### ZrHfTa2O8 (Pm): the strain along [100] under uniaxial stress that gives the wanted volume per atom

The aim is a volume per atom of 11.00 Å³ for ZrHfTa2O8 (Pm), within 0.01 Å³. The strain along [100] under uniaxial stress required is searched for with r2SCAN in VASP. No settings other than -4.5, -3, -1.5 and 0 % were considered in the runs.

A first run at -4.5 % gives 10.88 Å³.

It is known that stretching a crystal usually gives it more volume. As the current value is too low, -3 % is run next and gives 10.94 Å³.

The target is estimated at about -1.5 % by a straight line through the last two points. A run at -1.5 %, the nearest available setting, gives 11.00 Å³.

This result lies within the tolerance, so no further runs are made.